Searching crystals of three elements for a wanted elastic constant C44

Of 9 crystals of three elements, I want the one whose elastic constant C44 is 136 GPa, within 2 GPa. Calculations with LDA in SIESTA are done for one candidate at a time. Earlier calculations already give the volume per atom for every candidate. These values are collected in the following table.

```
candidate         structure  volume per atom (Å³)
AlGa2As3              I-4m2                 22.47
Mg3ZnO4              P4/mmm                  9.21
MgZnSe2               P-6m2                 22.81
CaPb2Bi2              P-3m1                 33.90
Bi4Te3Se3              R-3m                 30.32
MgHgSe2               P-4m2                 26.89
LiGa2Au             Heusler                 15.27
KCoF3      cubic perovskite                 12.40
CsNa2Bi             Heusler                 31.72
```

For crystals of three elements, those whose volume per atom is larger have mostly had an elastic constant C44 that is lower, according to earlier results. That guides which candidate comes next.

Starting with MgHgSe2, the elastic constant C44 is 17 GPa.

Too low, so I pick Mg3ZnO4, whose volume per atom is smaller at 9.21 Å³. Its result is 135 GPa.

The search is complete after two runs, since this crystal is the one that was looked for.